The question addressed is which pressure brings the lattice parameter a of Cd6TeSe2S3 (P4/mmm) to 3.9962 Å, within 0.0060 Å. Answers are obtained from PBE+D3(BJ) calculations carried out in CP2K. Within this study, a crystal can be evaluated at 0, 2, 4, 6 and 8 GPa only.

A first calculation is made at 6 GPa and returns 3.9016 Å.

The result up to this point is too low. Given that pressure usually shortens the lattice parameters, the setting 2 GPa is examined next. It gives 3.9623 Å.

A linear estimate from the two latest runs gives approximately −0.2 GPa. The nearest available setting is 0 GPa, where the result is 3.9979 Å.

The result lies within the tolerance, so the search is concluded.